In this exercise I search 9 crystals that contain mercury for a band gap of 1.14 eV, within 0.05 eV, calculating one candidate at a time with PBEsol in VASP 6.6.1. I took crystal structures that had already been relaxed with PBE. The mean atomic mass is known for all candidates. The table below shows it.

```
candidate           mean atomic mass (u)
MgZn5Hg2Te8 (P3m1)                 110.8
HgPbSeS (P3m1)                     129.7
CaMg2HgTe4 (R3m)                   100.0
CdHgTeS (R3m)                      118.2
CaMg2HgSe4 (R3m)                    75.6
CaMg2HgO4 (R3m)                     44.2
Mg2CdHgSe4 (Pmm2)                   84.7
CaMg2HgS4 (R3m)                     52.2
Hg2SeS (P3m1)                      128.1
```

To pick candidates, I rely on what earlier results show for crystals that contain mercury: those with a higher mean atomic mass mostly have a smaller band gap. My first calculation is for CdHgTeS, which gives 0.00 eV. This is too low, so I take a crystal with a lower mean atomic mass next: CaMg2HgO4, whose mean atomic mass is 44.2 u. It gives 1.16 eV. So this crystal is the one I wanted, and I stop here.